Finding the pressure that gives TiTaMo6 (P4/mmm) the wanted density

The question addressed here is at which pressure the density of TiTaMo6 (P4/mmm) reaches 10.60 g/cm³, within 0.01 g/cm³, and calculations with VASP at the rSCAN level are used to answer it. In practice this question can only be addressed at 0, 1.5, 3 and 6 GPa, since these are the only settings at which runs are possible.

A calculation at 0 GPa provides the starting value of 10.53 g/cm³. The result so far was too low, and since pressure raises the density, the next run used 3 GPa, which gave 10.66 g/cm³.

A linear estimate based on the two latest runs gives roughly 1.6 GPa, and the calculation at the closest available setting, 1.5 GPa, returns 10.60 g/cm³. The search is complete after three runs: 1.5 GPa gives 10.60 g/cm³, which meets the target.

The following table gathers all of the runs just described, kept in their original sequence.

```
pressure (GPa)  density (g/cm³)
0                         10.53
3                         10.66
1.5                       10.60
```